Candidates from crystals of space group Pmm2 with a prescribed mean nearest-neighbour distance

This section describes a search among 15 crystals of space group Pmm2 for a mean nearest-neighbour distance of 2.466 Å (tolerance 0.020 Å). Candidates were calculated sequentially with HSE06 in VASP 6.6.1.

For all candidates, the mean atomic mass is available beforehand, as listed below.

```
candidate  mean atomic mass (u)
SiGe2Sn                   73.01
ZrSnO4                    45.66
AlGaAsP                   50.65
Al5Sb3Te3                 80.27
Si7Sn                     39.41
GaBAsP                    46.61
Al3InSb4                  85.35
Na4P3C4N                  20.58
Al3InP4                   39.96
Si7C                      26.08
AlGaTeS2                  57.69
Al3InAs4                  61.93
Mg2ScCuS4                 35.67
ZnIn2SnP4                 67.20
Si7Ge                     33.65
```

The choice of the next candidate draws on earlier results for crystals of space group Pmm2, in which a higher mean atomic mass was mostly accompanied by a larger mean nearest-neighbour distance.

For AlGaAsP, taken first, the result is 2.398 Å.

This is too low, so a crystal with a higher mean atomic mass was chosen next: AlGaTeS2, with a mean atomic mass of 57.69 u. It gives 2.343 Å.

The calculation for AlGaTeS2 runs counter to the rule of thumb, indicating that factors other than the mean atomic mass also play a role. Since the result is too low, a candidate with a higher mean atomic mass was selected, namely ZnIn2SnP4 (67.20 u), which gives 2.468 Å.

This is the crystal sought, identified after three runs.